Searching crystals that contain selenium for a crystal with the Grüneisen parameter I need

The search covers 12 crystals that contain selenium, looking for a Grüneisen parameter of 0.468 within 0.050, and each candidate is calculated individually with PBEsol in VASP 6.6.1. Here are the values of shear modulus for the candidates, all from earlier calculations:

```
candidate  structure  shear modulus (GPa)
Zn4Se3S        P-43m                 29.6
KInSe2        I4/mcm                 13.7
BaSe3        P-42_1m                 23.4
SnPb2Se3       P-3m1                 30.9
TlBiTeSe        C2/m                 21.3
ZnCdSe2        P-4m2                 20.7
Ni3Se2           R32                 53.4
Mg2TeSe        P-4m2                 13.1
Zn2TeSe        P-4m2                 25.2
Zn2CdSe2S      I-4m2                 23.9
ZnHg3Se4       P-43m                 16.7
La4SeS3        Pm-3m                 42.0
```

Earlier results for crystals that contain selenium show that those with a higher shear modulus mostly have a larger Grüneisen parameter, which helps guide the choice of the next candidate.

1. Zn4Se3S was calculated first and gives a Grüneisen parameter of 0.802.
2. Being too high, this calls for a candidate with a shear modulus that is lower. BaSe3, at 23.4 GPa, gives 1.508.
3. This is a step away from the target for BaSe3, which the rule of thumb did not predict, so the shear modulus is not the whole story. The search continues with the remaining candidates. As the result lies above the target, the search continues with KInSe2, where the shear modulus is lower at 13.7 GPa, and obtains 1.277.
4. That is too high, so the next candidate should have a shear modulus that is lower: Mg2TeSe, with 13.1 GPa. It gives 0.452.

Since this meets the target value 0.468, the search is finished.